Which of 10 crystals of space group C2/m that contain oxygen has a longitudinal speed of sound of 5.1 km/s, within 0.1 km/s? We calculate the longitudinal speed of sound one candidate at a time with SevenNet-0+D3(BJ) in SevenNet. The mean atomic mass is already known for each candidate and is listed below.

```
candidate   mean atomic mass (u)
Y2Cu3BiO6                     56
ScGaO3                        33
Sr2CdTeO6                     51
Zr2HfSiO8                     43
MgSiO3                        20
ScAlCu2O4                     33
Mg8ZnCdO10                    27
ScInCu2O4                     44
HfTi2SiO8                     36
ScGaCu2O4                     38
```

For crystals of space group C2/m that contain oxygen, earlier results suggest that the longitudinal speed of sound is mostly lower where the mean atomic mass is higher, and the search follows this trend.

We start with ScGaCu2O4, which gives 6.1 km/s. The value is above the target. The next candidate should have a higher mean atomic mass. ScInCu2O4 has 44 u, and it gives 5.6 km/s. The last two results point, on a straight line, to a mean atomic mass of about 50 u. The nearest remaining crystal is Sr2CdTeO6, with 51 u, giving 5.1 km/s. This crystal fits the search, and no further candidates need to be checked.